## Selecting among crystals of space group I4/mmm by Young's modulus

Which of 12 crystals of space group I4/mmm has a Young's modulus of 281.7 GPa, within 10.0 GPa? The Young's modulus is calculated with PBEsol in the unnamed code, one candidate at a time. Before the search, the volume per atom of each candidate is known from previous calculations, as listed below.

```
candidate,volume per atom (Å³)
Ta2CuRh,14.9
Ba2Fe2Se2Cl2O,21.2
TaNi3,11.9
Nb3Cu2,15.3
Hf4TiN5,11.1
AlCd2Cu5,13.7
K2La2Si3O10,11.4
WGe2,14.9
ThPd2Ge2,18.5
K2Na3Br5,30.0
YSc2InP4,20.0
K4Na2MnCl8,28.8
```

Earlier results for crystals of space group I4/mmm show that those with a larger volume per atom mostly have a lower Young's modulus. This guides the choice of the next candidate. The first candidate is Nb3Cu2, with a Young's modulus of 168.2 GPa. Too low, so we move to a smaller volume per atom. For Hf4TiN5, with 11.1 Å³, the result is 438.6 GPa. From a straight line through the two latest results, the target lies at a volume per atom of roughly 13.5 Å³. We take AlCd2Cu5, with 13.7 Å³, and obtain 118.5 GPa. Linear estimate for the volume per atom: about 12.4 Å³. The nearest remaining candidate, TaNi3 at 11.9 Å³, gives 275.5 GPa. That meets the tolerance. The search ends here after four runs.